**Crystals that contain silver: search by formation energy**

Among 10 crystals that contain silver, one with a formation energy of −0.7398 eV/atom (tolerance 0.0200 eV/atom) is wanted. Candidates are calculated singly with PBE in CP2K 2026.2. The mean atomic mass is available for each candidate beforehand:

```
candidate,structure,mean atomic mass (u)
LiInAg2,Heusler,84.38
Ag2Hg,I4/mmm,138.78
Mn2Ag3Pd3,I4mm,94.09
AlCuAg,I4mm,66.13
LiAg3O2,R-3m,60.42
In4Ag3,Amm2,111.84
Ag2Sn,antifluorite,111.48
Na2InAgP2,P-4m2,55.10
Sc2AgS4,I4/mmm,46.57
AgAu2Sn,F-43m,155.13
```

For crystals that contain silver, earlier results link a higher mean atomic mass to a higher formation energy in most cases. This trend guides which candidate is tried next.

The search begins with AgAu2Sn, whose formation energy is −0.0024 eV/atom.

That is too high, so a crystal with a lower mean atomic mass comes next: Na2InAgP2, with a mean atomic mass of 55.10 u. It gives −0.2442 eV/atom.

Too high. The next candidate, Sc2AgS4, has a lower mean atomic mass of 46.57 u and gives −0.7465 eV/atom.

The search therefore ends here, with this crystal as the one sought.